# Searching over the shear strain between [0001] and [11-20] for a target minimum direct gap in ZnSiN2 (R-3m)

For ZnSiN2 (R-3m), which shear strain between [0001] and [11-20] gives a minimum direct gap of 4.2 eV, to within 0.1 eV? Calculations with GLLB-SC, run in GPAW, will tell us. Structural relaxation was done beforehand, with r2SCAN. Calculations can only be run at the following settings: 0, +1.8, +3.6 and +5.4 %.

At 0 %, the first calculation gives 4.5 eV. At the extreme setting the value is too high. With no setting further out to try, the search has to continue on the opposite side, and +3.6 % is the next candidate. Its result is 4.0 eV. A straight line through the last two runs reaches the target at about +2.2 %. The nearest available setting is +1.8 %, which gives 4.2 eV. As this falls within the tolerance, we stop the search, having made three runs in total.